Candidate search for a specified maximum atomic spin moment among crystals that contain chromium

Calculations with PBEsol in VASP were run on one candidate at a time to find which of 14 crystals that contain chromium had a maximum atomic spin moment of 2.81 μB, within 0.05 μB. For each candidate, volume per atom was available from earlier calculations and is shown here.

| candidate | structure | volume per atom (Å³) |
|---|---|---|
| Ti4NbCrN6 | P-3m1 | 9.350 |
| CrCoBr4 | Cmmm | 22.357 |
| CaLu2CrO6 | R-3 | 12.369 |
| CrCoRuSi | F-43m | 11.749 |
| CrWN2 | R-3m | 9.351 |
| CrCdTe2 | R3m | 31.439 |
| La2CrNiO6 | Fm-3m | 11.193 |
| LaCrTeO6 | P-31c | 13.252 |
| HfCr2N3 | I4/mmm | 9.751 |
| CrMoCN | P3m1 | 9.046 |
| CrCu5 | Cmmm | 11.845 |
| Zr5CrN6 | Pmmm | 11.360 |
| CrFe | P4/mmm | 10.947 |
| SrCrInO4 | I4mm | 12.198 |

Earlier results for crystals that contain chromium showed that those with a larger volume per atom mostly had a larger maximum atomic spin moment. This guided the choice of candidates.

The search began with Zr5CrN6, whose maximum atomic spin moment came out as 2.52 μB. The value was too low. The search moved to a larger volume per atom with LaCrTeO6 (13.252 Å³), which gave 2.69 μB. To bring the value up toward the target, CrCoBr4 was taken next for its larger volume per atom of 22.357 Å³. The result was 3.18 μB. The search ended without a match. Based on the results so far and the rule that guided the search, the wanted crystal was expected to have a volume per atom between 13.252 Å³ and 22.357 Å³, but none of the untried candidates fell in that range. The closest result was that of LaCrTeO6, at 2.69 μB.